We want to find the pressure that brings the lattice parameter c of Si7C9 (Pmm2) to 5.325 Å, give or take 0.001 Å, using r2SCAN+rVV10 in the unnamed plane-wave code. Runs can be done at 0, 0.5, 1, 1.5 and 2 GPa, but not at any setting in between or beyond.

Our starting point is 0 GPa, which gives 5.337 Å. The value we have is too high, and we know that pressure usually shortens the lattice parameters. That points us to 0.5 GPa. This run gives 5.334 Å. A straight line through the last two runs reaches the target at about 2.00 GPa. The nearest available setting is 2 GPa, which gives 5.325 Å. That falls close enough to 5.325 Å, and the search is done.